**Selecting, from crystals of space group I-42d, a crystal of given maximum zone-centre phonon frequency without LO shift**

Calculations with MACE-MPA-0+D3(BJ) in MACE are used to find, among 10 crystals of space group I-42d, a crystal with a maximum zone-centre phonon frequency without LO shift of 263.87 cm⁻¹, within 4.00 cm⁻¹. The candidates are treated one at a time.

Values of the mean atomic mass, available beforehand for every candidate, are collected in the table below.

```
candidate	mean atomic mass (u)
AgInTe2	119.47
Ga2GeS	61.03
GaCuSe2	72.80
InAgSe2	95.16
Hf2AlPt2Sb	149.31
InAgS2	71.70
SiO2	20.03
AlCuTe2	86.43
CdGeAs2	83.72
InCuSe2	84.08
```

Earlier results for crystals of space group I-42d show that those with a higher mean atomic mass mostly have a lower maximum zone-centre phonon frequency without LO shift. This tendency guides the choice of candidates here.

For AgInTe2, the first crystal considered, the maximum zone-centre phonon frequency without LO shift comes out as 166.02 cm⁻¹.

To raise the result, a candidate with a lower mean atomic mass is selected, namely InAgSe2 (95.16 u). It yields 204.22 cm⁻¹.

Drawing a straight line through the two most recent results, the target corresponds to a mean atomic mass of roughly 57.20 u. Among the candidates left, Ga2GeS, with 61.03 u, lies closest, and its calculation gives 262.48 cm⁻¹.

The result matches the target of 263.87 cm⁻¹ within the tolerance, so this crystal is identified as the one sought.